Selection from sheets that contain sulfur for a given effective electron mass

Search among 8 sheets that contain sulfur for an effective electron mass of 0.45 mₑ within 0.01 mₑ, calculating one candidate at a time with r2SCAN+rVV10 in VASP. The input structures are PBE+D3(BJ) relaxed structures. From earlier calculations, the candidates have the following minimum direct gaps.

| candidate | form | minimum direct gap (eV) |
|---|---|---|
| Hf2SnS6 | 2 layers | 1.865 |
| MoSeS | single layer | 1.783 |
| GaInS2 | single layer | 2.541 |
| PtSnSe3S | single layer | 1.435 |
| MoS2 | single layer | 1.904 |
| Hf2SeS3 | single layer | 1.223 |
| Ga2InSe2S | 2 layers | 1.891 |
| WS2 | single layer | 2.062 |

Among sheets that contain sulfur, a larger minimum direct gap has mostly gone with a smaller effective electron mass in earlier results. The choice follows this. Beginning with GaInS2, the result is 0.23 mₑ. The value lies below the target, and a candidate with a smaller minimum direct gap is taken: Hf2SnS6 (1.865 eV), which gives 0.45 mₑ. This crystal lies within tolerance of the target, and the search is complete.